# Matching of a target effective electron mass within a set of crystals of four elements

An effective electron mass of 0.276 mₑ, within 0.010 mₑ, is sought among 9 crystals of four elements. For this purpose, the candidates are calculated individually with SIESTA at the LDA level. The minimum direct gap of each candidate, known from earlier calculations, is listed in the following table.

```json
[
  {"candidate": "AlGaInAs3", "structure": "P3m1", "minimum direct gap (eV)": 0.31},
  {"candidate": "Li3Ag3BrCl5", "structure": "P3m1", "minimum direct gap (eV)": 1.52},
  {"candidate": "Sr3Ga2Cl2O5", "structure": "I4/mmm", "minimum direct gap (eV)": 2.72},
  {"candidate": "ScAlInN3", "structure": "P3m1", "minimum direct gap (eV)": 2.20},
  {"candidate": "AlB2PN2", "structure": "Cm", "minimum direct gap (eV)": 1.62},
  {"candidate": "MgPb3Se2S2", "structure": "Cm", "minimum direct gap (eV)": 1.08},
  {"candidate": "Ba2ZrTiO6", "structure": "Amm2", "minimum direct gap (eV)": 2.95},
  {"candidate": "TaNbAg2O6", "structure": "R3", "minimum direct gap (eV)": 1.47},
  {"candidate": "Al3Ga2As3P2", "structure": "R3m", "minimum direct gap (eV)": 1.33}
]
```

Candidates were chosen with reference to earlier results for crystals of four elements, which show that a larger minimum direct gap mostly goes with a larger effective electron mass.

The search is started with MgPb3Se2S2, which gives 0.218 mₑ. As the value falls short of the target, a candidate with a larger minimum direct gap is chosen, namely TaNbAg2O6 (1.47 eV), which yields 0.461 mₑ. Based on a straight line through the last two values, the target lies at a minimum direct gap of approximately 1.17 eV. The closest candidate not yet calculated is Al3Ga2As3P2, at 1.33 eV, and its result is 0.340 mₑ. No further candidate was identified. On the basis of the calculated values and the rule applied throughout the search, a minimum direct gap between 1.08 eV and 1.33 eV would be required, and no untried crystal lies in this range. The closest value obtained was 0.218 mₑ, for MgPb3Se2S2.